# Searching crystals that contain selenium for a target shear modulus

Among 11 crystals that contain selenium, one is sought whose shear modulus is 14.66 GPa within 0.80 GPa. Calculations with SevenNet-0 in SevenNet are run on one candidate after another.

Earlier calculations give the formation energy for each candidate:

```
candidate     structure  formation energy (eV/atom)
Mg5HgSe2S4         P3m1                     -1.1396
Mg3ZnSe4          Pm-3m                     -1.0144
CdPbSeS             R3m                     -0.5237
ZnCd3Te2Se2        Cmm2                     -0.5550
Al2GaAg3Se6          C2                     -0.5529
TiPbSeO2         P4/mmm                     -1.5963
MgGa2Se4            I-4                     -0.7978
Mg3Cd3SeS5         Pmm2                     -0.9203
Cd2Pb3Te2Se3       C2/m                     -0.4764
Sn4Se3S5             Cm                     -0.3675
Hg6SeS5            P3m1                     -0.1402
```

Earlier results for crystals that contain selenium show that those with a higher formation energy mostly have a lower shear modulus. We use this to choose the next candidate.

First up is Cd2Pb3Te2Se3, with a shear modulus of 17.91 GPa. The result is too high. We move to Sn4Se3S5, whose formation energy is higher at -0.3675 eV/atom, and get 15.02 GPa. Found it after two runs. The search ends.